Here the task is to find, among 16 point defects in crystals that contain molybdenum, a crystal whose change in volume per atom is 1.829 %, with a tolerance of 0.100 %. Each candidate is calculated separately with PBE+D3(BJ), running GPAW. From earlier calculations I already know the distance to the site's neighbours of each candidate:

```
candidate,crystal structure,defect,mean distance to neighbours (Å)
TaMoSe2S2,P-6m2,"Te-doped, cell of 24 atoms",2.70
Ta2WMoS8,Pmm2,6.25% Cl,2.50
TaMoSeS3,P3m1,8.33% As,2.53
Mo2TeSe3,Pmn2_1,"Nb-doped, cell of 24 atoms",2.66
MoSeS,Pm,"I-doped, cell of 24 atoms",2.77
MoSnS4,P-6m2,"Bi-doped, cell of 24 atoms",2.66
NbMo3SeS7,P3m1,"P-doped, cell of 36 atoms",2.46
Mo2SeS3,P3m1,"Bi-doped, cell of 24 atoms",2.87
WMo3Se5S3,P3m1,6.67% As,2.53
W2Mo2Se3S5,P3m1,"Cl-doped, cell of 36 atoms",2.51
WMoSe4,P-6m2,"P-doped, cell of 24 atoms",2.41
NbMoSe3S,P3m1,"Cl-doped, cell of 36 atoms",2.53
Mo4TeSe5S2,P3m1,6.67% Cl,2.50
WMoTeS3,P3m1,"V-doped, cell of 24 atoms",2.50
Mo2TeS3,P3m1,"Sb-doped, cell of 24 atoms",2.79
WMoSe2S2,P-6m2,"Br-doped, cell of 24 atoms",2.65
```

Among point defects in crystals that contain molybdenum, a larger distance to the site's neighbours has mostly gone with a larger change in volume per atom in earlier results, so I let that steer the search. To begin, I calculate P-doped WMoSe4 and obtain a change in volume per atom of −1.407 %. Since the value lies below the target, I choose a crystal with a larger distance to the site's neighbours. This is Bi-doped Mo2SeS3 (2.87 Å), which gives 1.853 %. That meets the target 1.829 % within the tolerance, so the search ends with this crystal.